For CoRu7 (Amm2), the strain along [001] under uniaxial stress was sought at which the transverse strain equalled 0.21 % to within 0.03 %. All runs used PBEsol in VASP 6.6.1. The available runs covered -1, -0.5, +0.5 and +1 %, and nothing in between or beyond.

The search started at +0.5 %, which gave -0.12 %.
Because a crystal that is stretched in one direction usually shrinks across it, and because the value so far was too low, the search continued with -0.5 %. This run gave 0.13 %.
The last two runs, joined by a straight line, indicated about -0.82 %. At -1 %, the closest available, the result was 0.26 %.
The search was closed with no setting inside the tolerance. Results for -1 % and -0.5 %, which were neighbours in the available set, lay on either side of 0.21 %. -1 % gave the closer value, 0.26 %. A straight-line fit between them reached the target at approximately -0.81 %.